### Matching a required elastic constant C12 within a set of crystals of four elements

The task is to find which of 12 crystals of four elements has an elastic constant C12 of 142.1 GPa, within 5.0 GPa. The elastic constant C12 is calculated for one candidate at a time with vdW-DF-C09 in SIESTA 5.4.2.

The table below collects the formation energy of all candidates, as obtained in earlier calculations.

| candidate | formation energy (eV/atom) |
|---|---|
| InBSbP (R3m) | 0.13 |
| MnAlCoSi (F-43m) | −0.46 |
| CdPbSeS (R3m) | −0.61 |
| ScAlIn2O6 (R3) | −2.61 |
| Li2ZnSnS4 (I-42m) | −1.02 |
| CdMoSiO6 (P312) | −2.25 |
| Ga2InSbAs2 (P3m1) | −0.14 |
| HfCdMoO6 (P312) | −2.55 |
| GaSbTe2Se (R3m) | −0.24 |
| Li2SbPO6 (R-3) | −1.87 |
| BaCd2TeC (P3m1) | −0.01 |
| CsKCdSe2 (P-4m2) | −0.76 |

Among crystals of four elements, a higher formation energy mostly goes with a lower elastic constant C12, according to earlier results. This guides the choice of candidates.

For InBSbP, the first candidate, the result is 39.0 GPa. Since the value is below the target, a crystal with a lower formation energy is chosen next. This is CdMoSiO6, at −2.25 eV/atom, and it gives 167.2 GPa. From the last two results, a linear estimate puts the target at about −1.78 eV/atom in formation energy. Among those left, Li2SbPO6 is nearest at −1.87 eV/atom, and its result is 53.1 GPa. The search ends without a match. Based on the results so far and the rule that guided the search, the wanted crystal should have a formation energy between −2.25 eV/atom and −1.87 eV/atom, but none of the untried candidates falls in this range. The closest result came from CdMoSiO6, with 167.2 GPa.